Finding the share of Ge replaced by Ga that gives Si2Ge (C2/m) the wanted maximum gap near the Fermi level

We looked for the share of Ge replaced by Ga at which the maximum gap near the Fermi level of Si2Ge (C2/m) comes to 0.293 eV, give or take 0.010 eV. All runs were done with PBE in GPAW. We only have calculations at 0, 8.33, 12.5 and 25 %, so those are the settings to choose from.

The first run, at 0 %, gives 0.567 eV. An extreme setting was tried first. The value there is too high. Only one direction is left open. Setting 12.5 % is run next. It yields 0.374 eV.

Right direction, too small a step. A run further along, at 25 %, comes out at 0.294 eV. That result is within the tolerance, which ends the search.